Which share of Ag replaced by Na gives AgBr (rock salt) a lattice parameter a of 5.67 Å within 0.01 Å? Calculations with PBEsol in VASP answer this. Calculations are available only at 0, 50, 75 and 100 %.

The search begins at 75 %, with a result of 5.83 Å.

The result is above the target. A run at 0 % shows which way to move, giving 5.67 Å.

The tolerance is met, and the search concludes.